At which biaxial strain in the (001) plane does the mean nearest-neighbour distance of Si3Sn (P-4m2) come to 2.4013 Å, to within 0.0030 Å? This question is addressed through LDA calculations carried out in GPAW. Calculations can be carried out only at the following settings: -3, -1.5, 0, +1.5 and +3 %.

The initial run was made at 0 % and produced 2.4165 Å. Because stretching a crystal usually moves its atoms apart, a value that is too high indicates which side of the range to pursue. The run at -3 % was chosen on that basis and yields 2.3871 Å. A straight line through the last two runs reaches the target at about -1.6 %. The nearest available setting is -1.5 %, which gave 2.4016 Å. The search is therefore complete, having required three runs in total.

The following table records each of these runs in the sequence in which it was performed.

```
strain (%)  mean nearest-neighbour distance (Å)
0                                        2.4165
-3                                       2.3871
-1.5                                     2.4016
```